The question is at which biaxial strain in the (0001) plane the volume per atom of InAgBr2 (P-3m1) reaches 30.701 Å³, within 0.060 Å³. This can be answered with calculations using PBE in GPAW 26.7.0. The set of settings is fixed at 0, +1.5, +3 and +4.5 %, and runs outside that set are not possible.

The first run, at 0 %, gives 30.319 Å³. The value so far is too low. Since stretching a crystal usually gives it more volume, the next setting to try is +1.5 %, which gives 30.723 Å³. This result is close enough to 30.701 Å³, and the search ends after two runs.